Which of the 9 crystals that contain zinc has a longitudinal speed of sound of 4.564 km/s, within 0.050 km/s, is found by calculating candidates in turn with PET-MAD-S 1.6 in UPET 0.3.1.

For each candidate, the mean nearest-neighbour distance is already available from previous calculations:

```
candidate                  mean nearest-neighbour distance (Å)
ZnGa8Pt (C222)                                            2.54
BaHfZn2 (P4/mmm)                                          2.96
Zn4TeSeS2 (Pm)                                            2.39
ZnTlF3 (cubic perovskite)                                 2.23
ZnCd3Te2Se2 (Fmm2)                                        2.60
CaZnSnSe4 (Aem2)                                          2.55
ZnCu2GeS4 (Aem2)                                          2.26
Zn4Te2SeS (Cm)                                            2.45
Sr2ZnH6 (I4/mmm)                                          2.06
```

The choice is guided by earlier results for crystals that contain zinc: in these, a larger mean nearest-neighbour distance mostly comes with a lower longitudinal speed of sound.

The first candidate is Zn4Te2SeS. Its longitudinal speed of sound comes out at 4.152 km/s. The last result is too low, so the next candidate has a smaller mean nearest-neighbour distance: ZnCu2GeS4, with 2.26 Å. It gives 5.193 km/s. A line through the last two points meets the target at a mean nearest-neighbour distance of about 2.37 Å. Zn4TeSeS2, with 2.39 Å, lies closest and yields 4.547 km/s. The result is within the tolerance, so this is the crystal that was looked for.